Finding the thickness of a film with (100) faces for a set mean nearest-neighbour distance in NiPtGe (I-4m2)

Runs with PBE in GPAW determine the thickness of a film with (100) faces at which NiPtGe (I-4m2) has a mean nearest-neighbour distance of 2.4062 Å, within 0.0020 Å. Only the settings 3.9, 5.8, 7.7 and 9.7 Å are available for this search.

The search begins at 3.9 Å, which yields 2.3821 Å. The first result, from a setting at the end of the range, lies below the target. The remaining settings all lie on one side, and the search picks 7.7 Å from them. This run returns 2.4177 Å. Since the results at 3.9 Å and 7.7 Å bracket the target, the search continues at 5.8 Å, between the two. This gives 2.4066 Å. This lies within the tolerance, so the search stops here.